## Finding a crystal with a chosen Drude plasma energy among crystals of space group P4mm

The target is a Drude plasma energy of 5.877 eV, within 0.100 eV, among 15 crystals of space group P4mm. Calculations with PBEsol in Quantum ESPRESSO 7.5 were done for one candidate at a time.

The following table shows the Fermi velocity of each candidate, which was obtained in earlier calculations.

| candidate | mean Fermi velocity (×10⁵ m/s) |
|---|---|
| AlCuIrRu | 2.754 |
| TaAlNiIr | 4.922 |
| CuPtIrRu | 4.878 |
| TiAlAg2 | 3.903 |
| TaAlCoRu | 2.950 |
| TaAlRhRu | 4.295 |
| TiAlCu2 | 3.633 |
| TiTaW2 | 4.412 |
| IrRuSiGe | 5.012 |
| TiAlPt2 | 3.107 |
| AlCoIrW | 4.561 |
| TiTaAlRh | 2.980 |
| TaW2Mo | 7.518 |
| NiRuSiGe | 4.939 |
| TiAlCoNi | 2.608 |

Previous results indicate that, for crystals of space group P4mm, those with a higher Fermi velocity tend to have a higher Drude plasma energy as well. I used this to select the candidates.

The first candidate is TiAlCu2, and its Drude plasma energy comes out as 4.543 eV. The result falls short of the target, so IrRuSiGe was chosen for its higher Fermi velocity (5.012 ×10⁵ m/s). It gives 5.833 eV. This lies close enough to the target of 5.877 eV, so the search ended with this crystal after two runs.